### Screening of crystals of three elements for a target band gap

Which of 11 crystals of three elements has a band gap of 0.7 eV, within 0.1 eV? The band gap is calculated with HSE06 in VASP 6.6.1, one candidate at a time. The crystal structures were relaxed with PBEsol beforehand.

Known values of the mean atomic mass for all candidates:

| candidate | structure | mean atomic mass (u) |
|---|---|---|
| SrPbS2 | P4/mmm | 90 |
| GeSeS | C2 | 61 |
| K2TiCl6 | Fm-3m | 38 |
| SnPb4Te5 | I4/mmm | 159 |
| Cu3AgI4 | P-43m | 101 |
| MgCd2Te3 | P3m1 | 105 |
| B4AsP3 | I-42m | 26 |
| Na3I2Br | P-6m2 | 67 |
| MoPbO4 | I4_1/a | 61 |
| CaZrTe3 | Pnma | 103 |
| Si2GeN4 | Imma | 26 |

The search is guided by a trend seen in earlier results for crystals of three elements: where the mean atomic mass is higher, the band gap is mostly smaller.

Starting with Cu3AgI4, the result is 2.6 eV.

Since the value lies above the target, SnPb4Te5 is chosen next for its higher mean atomic mass of 159 u. It yields 0.7 eV.

The result lies within the tolerance, so this crystal is the one sought. The search took two runs.